The task is to find, among 16 crystals that contain cadmium, one whose longitudinal speed of sound is 3.53 km/s within 0.08 km/s. Calculations use PET-OMat-S in UPET 0.3.1, one crystal at a time.

Earlier calculations give the following volume per atom for the candidates.

```
candidate,volume per atom (Å³)
Cd2Ge2BiAs2P (C2),27.67
BeCd3O4 (I-42m),13.71
MgZn3CdSe5 (Imm2),25.47
MgCd2CuS4 (P3m1),23.23
Cd2HgSe2S (P3m1),28.90
MgZn2CdS4 (P3m1),22.37
Mn3Cd2Ni3C2 (P4mm),11.94
CdPb3Se2S2 (R-3m),26.83
Mg5CdTe5Se (P31m),33.50
Zn4CdTe4Se (Imm2),29.55
Mg3CdS4 (P-43m),23.83
MnCd3Te4 (P-43m),35.02
Cd2HgSe2S (Imm2),28.89
CrCdTe2 (R3m),33.17
Zn6Cd2TeSeS6 (Pm),23.21
CdCuS2 (P-4m2),21.57
```

Earlier results show a pattern for crystals that contain cadmium. Those with a larger volume per atom mostly have a lower longitudinal speed of sound, which guides the next pick. The search starts with Zn6Cd2TeSeS6, which gives 4.45 km/s. Too high. Next comes Zn4CdTe4Se, with a larger volume per atom of 29.55 Å³, giving 3.57 km/s. This crystal is the one looked for, found after two runs.